### Searching among crystals of space group P4/nmm for a target effective electron mass

Which of 8 crystals of space group P4/nmm has an effective electron mass of 0.61 mₑ, within 0.01 mₑ? To find out, the effective electron mass was calculated for one candidate after another with PBE in CP2K. Values of the band gap from earlier calculations are available for all the candidates and are listed in the table.

| candidate | band gap (eV) |
|---|---|
| BiHS | 0.310 |
| NaLaSO | 3.027 |
| AgPbOF | 0.965 |
| LiPd2AsO4 | 0.594 |
| BaCdAsF | 1.078 |
| LaClO | 4.564 |
| MgPbO2 | 1.686 |
| LiPbOF | 2.302 |

In earlier results for crystals of space group P4/nmm, the band gap and the effective electron mass mostly rise together, with a larger band gap going with a larger effective electron mass, and this guided the choice.

First, LiPd2AsO4 was calculated, and the result is 0.53 mₑ. The value is below the target, so the next candidate has a larger band gap. This is BaCdAsF (1.078 eV), which gives 0.24 mₑ. BaCdAsF gives a result further from the target, which goes against the rule of thumb and shows that the band gap is not all that counts. The search continues below. Since the result is too low, I moved to NaLaSO, whose band gap is larger at 3.027 eV, and this gives 0.38 mₑ. The result falls short of the target, so LaClO was chosen for its larger band gap (4.564 eV). It gives 0.61 mₑ. This is within the tolerance, so this crystal is the one that was being looked for.